To identify which of 14 crystals of the Cu3Au type that contain palladium has a bulk modulus of 150.30 GPa, within 3.00 GPa, candidates are calculated singly with PBEsol in GPAW 26.7.0. Previously calculated values of formation energy are as follows.

| candidate | formation energy (eV/atom) |
|---|---|
| VPd3 | -0.2474 |
| AuPd3 | -0.0364 |
| FePd3 | -0.0871 |
| ScPd3 | -0.8621 |
| LaPd3 | -0.7736 |
| PdPt3 | -0.0216 |
| Pd3Pt | -0.0182 |
| Pd3Sn | -0.5419 |
| Ni3Pd | 0.0338 |
| YPd3 | -0.8596 |
| Au3Pd | -0.0631 |
| LuPd3 | -0.8801 |
| TiPd3 | -0.6725 |
| MgPd3 | -0.4543 |

As a guide, earlier data on crystals of the Cu3Au type that contain palladium show that the bulk modulus is mostly higher for those whose formation energy is higher.

1. The calculation for AuPd3, chosen first, gives a bulk modulus of 196.31 GPa.
2. The value lies above the target, so MgPd3, whose formation energy is lower at -0.4543 eV/atom, is calculated next. It gives 152.18 GPa.

This crystal therefore meets the criterion, and the search stops after two runs.